To establish the pressure at which the volume per atom of Al5BP3N3 (Cm) equaled 12.901 Å³ to within 0.090 Å³, a series of LDA calculations was run in CP2K. Only the settings 0, 3, 6 and 12 GPa were available for the calculations.

The search began at 0 GPa, which gave 13.505 Å³. The result was too high, so the next setting was taken on the side indicated by the relation that pressure lowers the volume per atom. 6 GPa was then calculated, giving 12.895 Å³. This met the target of 12.901 Å³ within the tolerance, completing the search after two runs. Exactly 12.901 Å³ would be reached at about 5.94 GPa, as estimated by interpolation between the runs.